The search covered 13 crystals that contain niobium, and the aim was a maximum zone-centre phonon frequency without LO shift of 623 cm⁻¹, within 10 cm⁻¹. The maximum zone-centre phonon frequency without LO shift was obtained for each candidate in turn with PET-MAD-S 1.6 in UPET 0.3.1. Previous calculations supplied the volume per atom of all candidates, which are set out in the following table.

```
candidate   structure  volume per atom (Å³)
TiTa2NbC4        C2/m                 10.91
TaNbSi2        P4/mmm                 16.71
Ta3NbC4          R-3m                 11.16
TaNbSi2         P-6m2                 20.80
HfTi2NbSi4       Pmm2                 15.74
NbW5             Cmmm                 16.27
TaNbP2           P3m1                 19.59
Nb3Al           Fm-3m                 17.47
HfTiNb2N4        P2/m                 10.70
TaNb2CN2           C2                 11.08
TaNbP2         P4/mmm                 16.25
Ti7NbS8         P-6m2                 15.02
TiNbCN           P3m1                 10.79
```

In choosing among the candidates, use was made of earlier results for crystals that contain niobium: those with a larger volume per atom had mostly shown a lower maximum zone-centre phonon frequency without LO shift. A first calculation, for TaNbP2 (P3m1), gave a maximum zone-centre phonon frequency without LO shift of 444 cm⁻¹. The result fell short of the target, and a candidate with a smaller volume per atom was chosen, HfTi2NbSi4 at 15.74 Å³. This gave 392 cm⁻¹. The result for HfTi2NbSi4 moved away from the target, against the rule of thumb, so the volume per atom was not all that counted. The search went on. As the value was below the target, TiNbCN was calculated next, having a smaller volume per atom, 10.79 Å³. It gave 673 cm⁻¹. A linear estimate from the last two results placed the target near a volume per atom of 11.67 Å³. The closest remaining candidate was Ta3NbC4, with 11.16 Å³, which gave 622 cm⁻¹. The crystal examined last was accordingly the one being looked for.